Here we search among 13 crystals that contain antimony for a minimum direct gap of 1.438 eV. A result within 0.050 eV counts as a match. We calculate the candidates one after another with r2SCAN+rVV10 in the unnamed plane-wave code.

For each candidate, the volume per atom is already known from earlier calculations. The table that follows lists them.

| candidate | structure | volume per atom (Å³) |
|---|---|---|
| InGeSbS4 | R3m | 22.786 |
| Ga4SbAsP2 | I-42m | 22.589 |
| ScGe2SbS5 | P3m1 | 21.232 |
| GeBi3SbTe7 | P3m1 | 33.014 |
| Bi3SbTe6 | Pm | 34.524 |
| GeBiSb3S7 | P3m1 | 23.901 |
| Sb4Se3S3 | P2/m | 26.225 |
| BiSbS3 | Cm | 25.740 |
| SbAs3Te3Se3 | Pm | 27.415 |
| Bi3SbTe3Se3 | Pm | 31.414 |
| In6SbAs2P3 | P31m | 27.744 |
| Sr2Sb2S3O2 | C2/m | 21.569 |
| NbFeSb | half-Heusler | 17.186 |

Earlier results for crystals that contain antimony show that those with a larger volume per atom mostly have a smaller minimum direct gap. We can use this to guide our choice among the candidates.

1. To begin, we calculate Sb4Se3S3 and obtain a minimum direct gap of 0.304 eV.
2. Since the value is too low, a crystal with a smaller volume per atom is chosen next. This is NbFeSb, with 17.186 Å³, and it gives 1.412 eV.

Because this result is within the tolerance, this crystal is the one we were looking for.